For ZrTiPb2O6 (P4/mmm), the pressure is sought at which the mean nearest-neighbour distance equals 2.139 Å to within 0.002 Å. The mean nearest-neighbour distance is calculated with r2SCAN using VASP. Only the settings 0, 3, 6, 9 and 12 GPa were available for the calculations.

The series began at 0 GPa, with a result of 2.149 Å.

The present result is too high, and because pressure usually brings the atoms closer together, the appropriate side of the range is clear. The next run, at 6 GPa, returned 2.129 Å.

A straight line through the last two runs reaches the target at about 3.0 GPa. The nearest available setting, 3 GPa, gave 2.138 Å.

The result agrees with the target of 2.139 Å within the tolerance, so no further runs are needed. The search took three runs.